### CaRuSeO2 (P4/mmm): pressure for a specified density

The pressure that brings the density of CaRuSeO2 (P4/mmm) to 5.59 g/cm³ ± 0.03 g/cm³ is sought, using PBE in VASP. The answer must come from runs at 0, 5, 10 and 15 GPa, since these are the only settings that can be computed.

A first calculation at 0 GPa yields 5.15 g/cm³. The current value is too low, and pressure raises the density. The search therefore moves to 10 GPa. The result there is 5.60 g/cm³. With this result inside the tolerance, the search ends. It took two runs.